# Identification among crystals that contain manganese of a crystal with a given Debye temperature

This entry records the search for a crystal, among 10 crystals that contain manganese, with a Debye temperature of 392.98 K, within 20.00 K. The Debye temperature is calculated with PET-OMat-S in UPET, one candidate at a time. The mean atomic mass of each candidate is already known and is listed below.

```
candidate,mean atomic mass (u)
MnCdTe2 (P-3m1),105.64
MgMnTe2 (P-4m2),83.61
NbMnB (P-62m),52.88
Mn2NiPd (I4/mmm),68.75
MnFe3Co2Ni6 (Pm),57.71
Mn5Co4Pt (P4/mmm),70.55
MnFeNi5Ir (Pmm2),74.56
Y4MnFe3Si4 (P-4m2),57.54
LiMn2NiSb2 (R3m),69.84
MgMnC2O6 (R-3),19.93
```

For crystals that contain manganese, previous results show a tendency for the Debye temperature to be lower where the mean atomic mass is higher. This is used to guide the search.

1. For the first candidate, Mn2NiPd, the calculation yields 323.40 K.
2. This lies below the target. With its lower mean atomic mass of 57.54 u, Y4MnFe3Si4 is calculated next and gives 382.29 K.

With this result inside the tolerance, the crystal sought has been found after two runs.